Finding the pressure that gives Ba2Zr3PbO9 (P4/mmm) a chosen lattice parameter c

The aim here is a lattice parameter c of 12.434 Å for Ba2Zr3PbO9 (P4/mmm), to within 0.010 Å, by adjusting the pressure. Each trial is a calculation with PET-MAD-S 1.6 in UPET 0.3.1. Only the following settings can be computed: 0, 2.5, 5, 7.5 and 10 GPa.

The first run, at 0 GPa, gives 12.554 Å. With the current result too high, physics offers a clear hint: pressure usually shortens the lattice parameters. Following that hint, the search moves to 5 GPa, which gives 12.432 Å. That result lies within the tolerance, and the search ends here, after two runs.